# Setting the mean nearest-neighbour distance of Hf4Co4Si7 (I4/mmm) by adjusting the biaxial strain in the (001) plane

I ask at which biaxial strain in the (001) plane the mean nearest-neighbour distance of Hf4Co4Si7 (I4/mmm) reaches 2.4874 Å, within 0.0030 Å, and answer this with PBE calculations in VASP. For this question I was limited to 0, +1, +2 and +3 %.

A first calculation at +3 % results in 2.5217 Å. At this point my result was too high. It is known that stretching a crystal usually moves its atoms apart, so the next setting I chose was +1 %, and it yielded 2.4867 Å. This is close enough to 2.4874 Å to meet the tolerance, and I stopped there. By interpolation between the runs, a value of exactly 2.4874 Å corresponds to roughly +1.04 %.